**Finding a crystal with a wanted maximum zone-centre phonon frequency without LO shift among crystals of space group Pm**

Which of 10 crystals of space group Pm has a maximum zone-centre phonon frequency without LO shift of 379.0 cm⁻¹, within 20.0 cm⁻¹? To find out, I calculated the maximum zone-centre phonon frequency without LO shift of the candidates one at a time with SevenNet-l3i5 in SevenNet.

As a starting point, here are the mean nearest-neighbour distances of the candidates from earlier calculations.

```
candidate	mean nearest-neighbour distance (Å)
Mn2FeCoB4	1.9641
Cd3PbTe2Se2	2.7858
CdGeH2O4	1.4138
Ta2NbAs2P	2.5564
Pd2PtIrSi4	2.4219
ZrSnPb2O6	2.1275
Mg2ZnCdO4	2.0157
Zn2Cd2Se3S	2.4849
Ti2Ta3NbC6	2.2041
Co2Ru2Si3Ge	2.3546
```

Earlier results for crystals of space group Pm show that those with a larger mean nearest-neighbour distance mostly have a lower maximum zone-centre phonon frequency without LO shift. I used this to guide the choice of candidates.

The first calculation, for Cd3PbTe2Se2, gave 163.8 cm⁻¹. This value is too low. A smaller mean nearest-neighbour distance was called for, so I chose Ta2NbAs2P, at 2.5564 Å, which gave 316.8 cm⁻¹. Joining the last two results by a straight line suggests a mean nearest-neighbour distance of about 2.4631 Å. I took Zn2Cd2Se3S (2.4849 Å), the nearest of those left, and obtained 270.3 cm⁻¹. The result for Zn2Cd2Se3S moved away from the target, against the rule of thumb, so the mean nearest-neighbour distance is evidently not all that counts. I continued the search nonetheless. To bring the value up, the next crystal needed a smaller mean nearest-neighbour distance. I took Pd2PtIrSi4, with 2.4219 Å, and the result was 371.5 cm⁻¹. The search can stop here, as this crystal matches the target value, 379.0 cm⁻¹.